Which biaxial strain in the (0001) plane brings the mean nearest-neighbour distance of AlIn4P5 (R3m) to 2.5205 Å, give or take 0.0010 Å? The answer comes from GFN1-xTB calculations in tblite. The data set covers -3, -2, -1 and 0 % and no intermediate settings.

Starting at 0 % gives a value of 2.5234 Å. So far the result is too high, and stretching a crystal usually moves its atoms apart. This points to -2 % as the next setting. It gives 2.5073 Å.

The target lies between the results at -2 % and 0 %, so the next run is at -1 %, between the two. It gives 2.5161 Å. Neither -1 % nor 0 % gives a result within the tolerance, even though these neighbouring settings enclose the target of 2.5205 Å. The better of the two is 0 %, at 2.5234 Å. A linear estimate between them puts the target at about -0.4 %.

The table below lists every run described above, in the order in which they were made.

| strain (%) | mean nearest-neighbour distance (Å) |
|---|---|
| 0 | 2.5234 |
| -2 | 2.5073 |
| -1 | 2.5161 |